### Screening crystals of space group P3m1 for a given minimum optical phonon frequency

The aim is to find which of 12 crystals of space group P3m1 has a minimum optical phonon frequency of 24 cm⁻¹, within 2 cm⁻¹. The minimum optical phonon frequency is calculated for one candidate at a time with r2SCAN in VASP.

Values of the mean nearest-neighbour distance from earlier calculations are available for the candidates and are summarised below.

| candidate | mean nearest-neighbour distance (Å) |
|---|---|
| In4SbAs2P | 2.641 |
| CaGaGeH | 2.076 |
| AlCuAg | 2.612 |
| CdSiSbN | 2.075 |
| CdHgS2 | 2.556 |
| Al2SbP | 2.454 |
| Hg4Te3Se | 2.786 |
| InSbAsN | 2.348 |
| AgInTe2 | 2.775 |
| Al4SbAs2P | 2.456 |
| Ga4SbAs2P | 2.449 |
| Al3AsPN | 2.150 |

Among crystals of space group P3m1, a larger mean nearest-neighbour distance has mostly gone together with a lower minimum optical phonon frequency in earlier results, and the choice was made accordingly.

The first candidate is Al2SbP, with a minimum optical phonon frequency of 76 cm⁻¹.

Too high a value calls for a larger mean nearest-neighbour distance. The next candidate, Hg4Te3Se with 2.786 Å, gives 17 cm⁻¹.

A straight line through the last two results puts the target at a mean nearest-neighbour distance of about 2.747 Å. Of the candidates left, AgInTe2 comes nearest, with 2.775 Å, and it gives 24 cm⁻¹.

This is the crystal being searched for, and the search ends after three runs.